The mean nearest-neighbour distance of HfSe2 (CdI2 type) is to be brought to 2.662 Å, within 0.001 Å, by choosing the biaxial strain in the (0001) plane. The calculations use VASP with PBE+D3(BJ). Calculations can be done at -0.5, 0, +0.5 and +1 % and at no other setting.

The search begins at 0 %, with a result of 2.666 Å.

It is known that stretching a crystal usually moves its atoms apart. With the current value too high, the search continues at -0.5 %, which yields 2.662 Å.

This agrees with 2.662 Å to within the tolerance, and the search is complete.